The aim is to find the strain along [0001] under uniaxial stress that brings the minimum direct gap of InAlN2 (P3m1) to 1.941 eV, to within 0.010 eV. Calculations use G0W0@PBE in VASP. Prior to these calculations, each structure was relaxed using PBEsol. The available settings are -1, -0.5, 0, +0.5 and +1 %, and runs are limited to these.

The first run, at 0 %, gives 1.895 eV. That is too low, and one run does not show which way to go, so a second run follows at +1 %. It gives 1.785 eV.

A straight line through the last two runs reaches the target at about -0.42 %. The nearest available setting is -0.5 %, which gives 1.947 eV. This lies within the tolerance of the target, so the search ends after three runs.